Which of 14 gallium-doped crystals has a maximum gap near the Fermi level of 1.242 eV, within 0.100 eV? The maximum gap near the Fermi level is calculated for one candidate at a time with PBE in the unnamed code. The table lists the distance to the site's neighbours of each candidate, taken from earlier calculations.

```
candidate    crystal structure                                                               defect  mean distance to neighbours (Å)
SiGe2Sn3C6                  Cm                                           Ga-doped, cell of 36 atoms                            2.109
AlInHgSe2S2                 C2                                           Ga-doped, cell of 35 atoms                            2.435
CaHgGeSe3                  P-6                                           Ga-doped, cell of 36 atoms                            2.341
SiGe                      P2_1                                           Ga-doped, cell of 32 atoms                            2.442
Si4GeC5                   P3m1                                           Ga-doped, cell of 40 atoms                            2.008
Si3Ge3N8                  Imm2                                           Ga-doped, cell of 28 atoms                            2.031
Ba2ZrTiO6                 Amm2                                           Ga-doped, cell of 40 atoms                            1.954
Si3Sn                    P-4m2  Ga-doped, +1.6% biaxial strain in the (001) plane, cell of 32 atoms                            2.479
Si2SnC3                     Cm                                           Ga-doped, cell of 24 atoms                            2.064
SiC                     P6_3mc                                           Ga-doped, cell of 32 atoms                            2.007
MgZnO2                    Cmmm  Ga-doped, +1.6% biaxial strain in the (001) plane, cell of 32 atoms                            1.912
MgGeO3                     R-3                                           Ga-doped, cell of 40 atoms                            2.108
InBiSe3                      –                                    Ga-doped, sheet, cell of 35 atoms                            3.019
Mg2ZnCdO4                   Cm                                           Ga-doped, cell of 32 atoms                            2.091
```

Earlier results for gallium-doped crystals show that a larger distance to the site's neighbours mostly goes with a smaller maximum gap near the Fermi level. This guides the choice of candidates.

Ga-doped Ba2ZrTiO6 is calculated first. It gives 2.963 eV.

Above the target. The search turns to Ga-doped Si3Sn, whose distance to the site's neighbours is 2.479 Å, a larger value. Its result is 0.365 eV.

A linear estimate from the last two results gives a distance to the site's neighbours of about 2.302 Å. The closest remaining candidate is Ga-doped CaHgGeSe3, at 2.341 Å. The result is 0.630 eV.

The last two points, joined by a straight line, reach the target near a distance to the site's neighbours of 2.022 Å. Ga-doped Si3Ge3N8 is the nearest candidate left (2.031 Å). It gives 2.091 eV.

By a straight line through the last two results, the target lies at a distance to the site's neighbours of about 2.211 Å. Among those not yet calculated, Ga-doped SiGe2Sn3C6 is closest, with 2.109 Å. Its result is 1.278 eV.

The crystal meets the target. No further candidates are needed.